Workflow record: band gap of KSbSe2 (P2/c) controlled by biaxial strain in the (100) plane

This search looked for the biaxial strain in the (100) plane that brought the band gap of KSbSe2 (P2/c) to 1.09 eV, with a tolerance of 0.01 eV, using PBE in the unnamed code. The set of settings at which runs could be made was restricted to -4.5, -3, -1.5 and 0 %.

The first run, at 0 %, gave 1.15 eV. A value that was too high came from the first run, which had used the setting at the end of the range. The search therefore continued with −3 % on the only side left, and this run gave 1.02 eV. The last two runs, joined by a straight line, pointed to about −1.4 %. At −1.5 %, the closest available setting, the result was 1.09 eV. The result lay close enough to the target of 1.09 eV, so the search stopped here.